# Choosing among crystals of four elements to match a set mean nearest-neighbour distance

Which of 10 crystals of four elements has a mean nearest-neighbour distance of 2.19 Å, to within 0.03 Å? Calculations with vdW-DF-C09 in SIESTA, one candidate at a time, answer this.

Below, each candidate is listed with its known mean atomic mass.

| candidate | structure | mean atomic mass (u) |
|---|---|---|
| Si3Ge2Sn2C3 | P3m1 | 50 |
| Hf2WSiO8 | Pm | 58 |
| ZnGe2SnO7 | C2 | 40 |
| ScTaPb2O6 | Fm-3m | 74 |
| Sr2ZrTiO6 | P4mm | 41 |
| YSc2Ga2N5 | I4mm | 39 |
| LiPb2BiO6 | R3 | 73 |
| InSi2SbO8 | I-4m2 | 35 |
| CoCuSnBi | P3m1 | 113 |
| ZrHf2SnSe8 | P2/m | 100 |

In earlier work on crystals of four elements, the mean nearest-neighbour distance has generally been larger where the mean atomic mass is higher, so we pick candidates with that in mind. For CoCuSnBi, the first candidate, the calculated mean nearest-neighbour distance is 2.56 Å. Too high, then, so we look for a lower mean atomic mass and pick ScTaPb2O6 (74 u). The result is 2.17 Å. This is the crystal we were looking for, so the search ends here.